We look for the pressure at which HfB2 (P6/mmm) has an elastic constant C12 of 74.81 GPa (to within 0.90 GPa), using PBEsol in VASP 6.6.1. Runs can be performed at 0, 2.5, 5 and 10 GPa, but not at any intermediate setting.

We start at 0 GPa, which gives 70.86 GPa.

A value that is too low at an end setting leaves only one direction open. Moving that way, we try 2.5 GPa next and find 75.39 GPa.

This is within the tolerance, so the search ends here after two runs.